## Screening crystals of four elements for a target minimum direct gap

We look for a crystal with a minimum direct gap of 0.956 eV, within 0.200 eV, among 11 crystals of four elements. Each candidate is calculated separately with LDA, using GPAW. The geometries of the crystals come from an earlier relaxation with PBEsol. Each candidate's mean atomic mass, which is already available, is given in the table below.

<table>
<tr><th>candidate</th><th>structure</th><th>mean atomic mass (u)</th></tr>
<tr><td>Al2Ga5InN8</td><td>P-42m</td><td>39.34</td></tr>
<tr><td>ZrSiSn2O8</td><td>Cmm2</td><td>40.39</td></tr>
<tr><td>ZnSnSeS</td><td>R3m</td><td>73.78</td></tr>
<tr><td>Hf2GeSnO8</td><td>Immm</td><td>56.36</td></tr>
<tr><td>Ba2YTaF12</td><td>C222</td><td>48.28</td></tr>
<tr><td>Ba2ZrHfO6</td><td>Fm-3m</td><td>64.04</td></tr>
<tr><td>K3NaS2O8</td><td>P-3m1</td><td>23.74</td></tr>
<tr><td>Zn2GaAgO4</td><td>P2/m</td><td>46.54</td></tr>
<tr><td>Ge4Sn2Te3Se3</td><td>Cm</td><td>95.64</td></tr>
<tr><td>Hg3Pb3Te4Se2</td><td>P3m1</td><td>157.64</td></tr>
<tr><td>Ba3Ti2SnO9</td><td>P4/mmm</td><td>51.36</td></tr>
</table>

The search is guided by a trend seen in earlier results for crystals of four elements, where a higher mean atomic mass mostly comes with a smaller minimum direct gap.

The first candidate is Ge4Sn2Te3Se3, and its minimum direct gap comes out as 0.242 eV.

Since the last result is too low, ZnSnSeS is chosen next for its lower mean atomic mass of 73.78 u. The calculation gives 0.945 eV.

The result falls within the tolerance, so this crystal is the one sought, found after two runs.